This workflow searches 12 crystals of space group P4/mmm for a shear modulus of 39.3 GPa, accepting results within 2.0 GPa. Each candidate is calculated in turn with PET-OMat-S in UPET. Values of volume per atom from earlier calculations are available for all candidates:

| candidate | volume per atom (Å³) |
|---|---|
| Mn2Fe4CoPt | 12.1 |
| Mg2ZnPd | 17.0 |
| LaGa5Ir | 19.9 |
| ZrNiSi2 | 14.6 |
| Ti2NiMo | 14.7 |
| Ni9PtRu2 | 11.8 |
| Al5Ni4Pt | 12.6 |
| Al4Ni3Rh | 12.5 |
| Co9Ni2Pt | 11.3 |
| NiRuSi2 | 12.0 |
| TiTaMo2 | 16.4 |
| Al4CuRu | 16.6 |

Among crystals of space group P4/mmm, a larger volume per atom has mostly gone with a lower shear modulus in earlier results. The search uses this to decide which candidate to try.

We begin with Ni9PtRu2, which gives 87.5 GPa. Too high. The next choice is Mg2ZnPd, whose volume per atom of 17.0 Å³ is larger, and it yields 27.3 GPa. Linear estimate for the volume per atom at the target: about 16.0 Å³. Nearest remaining candidate: TiTaMo2, at 16.4 Å³, giving 21.0 GPa. Against the rule of thumb, TiTaMo2 takes the value further from the target. Clearly the volume per atom is not all that matters, and the search goes on. Since the value is too low, ZrNiSi2 is tried next because of its smaller volume per atom of 14.6 Å³. Its result is 55.1 GPa. Drawing a straight line through the two most recent results points to a volume per atom near 15.4 Å³. We therefore try Ti2NiMo (14.7 Å³) and obtain 39.9 GPa. As this falls within the tolerance, the search ends with this crystal after five runs.